On the pressure required for a given volume per atom of Ta3AlCo8 (C2/m)

Calculations with EAM, performed in LAMMPS 22 Jul 2025, are used to determine the pressure at which Ta3AlCo8 (C2/m) attains a volume per atom of 12.51 Å³, to within 0.02 Å³. The set of settings at which calculations were possible is limited to 0, 1.5, 3 and 4.5 GPa.

Calculated at 0 GPa, the value is 12.65 Å³. Given that the present result is too high, and given that pressure lowers the volume per atom, the appropriate next setting is 1.5 GPa. It gives 12.56 Å³. A linear estimate from the last two runs places the target near 2.3 GPa. The closest setting that can be used is 3 GPa, and there the value is 12.47 Å³. The search ends without a suitable setting. Although 12.51 Å³ lies between the results for 1.5 GPa and 3 GPa, which are adjacent among the available settings, both fall outside the tolerance. Of these, 3 GPa comes closest, giving 12.47 Å³, and a straight line between the two results would reach the target near 2.3 GPa.